Selection from crystals that contain cobalt on the basis of density

Among 15 crystals that contain cobalt, the one with a density of 5.904 g/cm³, within 0.200 g/cm³, was sought. The density was calculated for one candidate at a time at the rev-vdW-DF2 level with VASP.

The table below summarizes the mean atomic mass of the candidates, which was known prior to the search.

| candidate | mean atomic mass (u) |
|---|---|
| ZrTaCo4Si4 (Cmmm) | 62.0 |
| Co2PF (R3m) | 42.0 |
| CoRuSn8 (I-4c2) | 111.0 |
| CrCoS2Br2 (Pmm2) | 55.8 |
| Co2AsPSe6 (Cm) | 69.8 |
| Co2NF (R3m) | 37.7 |
| CoGe (P2_13) | 65.8 |
| HfVCo2 (P4/mmm) | 86.8 |
| LiCoPO4 (I-4) | 23.0 |
| CoI2 (CdI2 type) | 104.2 |
| CoIrCl6 (C2) | 58.0 |
| Co2NiBrCl5 (Cm) | 48.2 |
| CoMoSe2S2 (Cm) | 62.8 |
| AlCoAs2O6 (Pmm2) | 33.2 |
| FeCoSe2 (P-4m2) | 68.2 |

The choice of the next candidate was based on earlier results for crystals that contain cobalt, according to which a higher mean atomic mass is mostly accompanied by a higher density.

1. For HfVCo2, the first candidate, the density was calculated as 10.532 g/cm³.
2. A crystal with a lower mean atomic mass was required, since the result was too high. For AlCoAs2O6, with 33.2 u, the calculation yielded 4.768 g/cm³.
3. A straight line through the last two results put the target at a mean atomic mass of about 43.8 u. Of the candidates left, Co2PF came nearest, at 42.0 u, and gave 5.824 g/cm³.

Since this result lies within the tolerance, the search was concluded with this crystal.